Which of the 13 crystals that contain iron has a formation energy of -2.0574 eV/atom, to within 0.0900 eV/atom? Calculations with r2SCAN in VASP 6.6.1 answer this, taking one candidate at a time.

Known mean nearest-neighbour distance of the candidates (earlier calculations):

```
candidate           mean nearest-neighbour distance (Å)
FeCo2Pt (Heusler)                                  2.54
Cr2FeRuN (P4/mmm)                                  2.02
FePO4 (P6_422)                                     1.58
Fe3CoNi6Pt2 (Pm)                                   2.51
Ga3Fe (P4_2/mnm)                                   2.35
BaHfFe2O6 (P4/mmm)                                 2.05
CaMgFeH6 (F-43m)                                   1.75
FeCo3Ni4B4 (Amm2)                                  2.08
MnFeBi2O6 (R-3)                                    2.04
InFe5 (Cmmm)                                       2.50
Fe2CoGe (F-43m)                                    2.47
AlFeBi2O6 (R3)                                     1.99
SrHfFe2O6 (R3)                                     2.01
```

Earlier results for crystals that contain iron show that those with a larger mean nearest-neighbour distance mostly have a higher formation energy. This guides the choice of the next candidate. Run 1: FeCo2Pt, -0.1167 eV/atom. The result exceeds the target. The next candidate has a smaller mean nearest-neighbour distance: AlFeBi2O6 (1.99 Å), giving -1.8861 eV/atom. The value is above the target, which calls for a smaller mean nearest-neighbour distance. CaMgFeH6, at 1.75 Å, gives -0.4364 eV/atom. Contrary to the guide, CaMgFeH6 moves the result away from the target. The mean nearest-neighbour distance is therefore not the only factor, and the search goes on. Since the value lies above the target, FePO4 is chosen for its smaller mean nearest-neighbour distance of 1.58 Å. It yields -2.1174 eV/atom. The tolerance is met, and this crystal is the one looked for. The search took four runs.